## Searching crystals that contain magnesium for a given volume per atom

The goal: among 13 crystals that contain magnesium, find a volume per atom of 32.0 Å³. Within 0.8 Å³ is fine. The volume per atom comes from PBE, run in VASP, candidate by candidate.

We don't have to calculate the mean atomic mass. It's already known for every candidate:

| candidate | structure | mean atomic mass (u) |
|---|---|---|
| EuMg2Bi2 | P-3m1 | 123.71 |
| Mg8O7 | Fm-3m | 20.43 |
| MgZnO4 | F-43m | 25.61 |
| MgZr2O3 | I4/mmm | 42.46 |
| Mg3ZrN3 | Pm-3m | 29.45 |
| Mg3TeSe2 | P-4m2 | 59.74 |
| MgW | CsCl type | 104.07 |
| Mg2Te3O | R-3m | 74.57 |
| Mg3Si | P-6m2 | 25.25 |
| MgH2 | Cmc2_1 | 8.77 |
| PrMgH | P4/mmm | 55.41 |
| Mg3Hf | Pmm2 | 62.85 |
| MgInN | P4/nmm | 51.04 |

Earlier results for crystals that contain magnesium show a pattern. Those with a higher mean atomic mass mostly have a larger volume per atom. We use that to pick the next candidate. We start with Mg8O7. Its volume per atom comes out at 10.3 Å³. Too low. So next we want a higher mean atomic mass. That's MgW, at 104.07 u. It gives 17.1 Å³. That's below the target. We go for a higher mean atomic mass: EuMg2Bi2, with 123.71 u. Result: 31.6 Å³. 31.6 Å³ for EuMg2Bi2. That's close enough to 32.0 Å³, and we stop after three runs.